**Crystals of space group I-4m2: selection by band gap**

Which of 12 crystals of space group I-4m2 has a band gap of 0.43 eV within 0.06 eV? Candidates calculated in turn with r2SCAN+D3(BJ) using GPAW 26.7.0. Known values of mean nearest-neighbour distance from previous calculations, per candidate:

```
candidate	mean nearest-neighbour distance (Å)
Al2GaP3	2.3613
AlGa2As2P	2.4098
AlGa2As3	2.4469
AlSb	2.8061
Al2GaAs2P	2.4111
In3As2P	2.5904
Al2InAs2P	2.4492
Ga3As2P	2.4104
Al2BAs2P	2.2554
AlGa2P3	2.3609
Ga3SbAs2	2.4932
Al3SbAs2	2.4988
```

For crystals of space group I-4m2, earlier results give a trend: where the mean nearest-neighbour distance is larger, the band gap is mostly smaller. The choice of candidates follows this.

Run 1, Al2GaAs2P: band gap 1.74 eV.

Too high, so the search moves to a larger mean nearest-neighbour distance. In3As2P, with 2.5904 Å, gives 0.46 eV.

That meets the target of 0.43 eV, so this crystal is the one looked for. Stopped after two runs.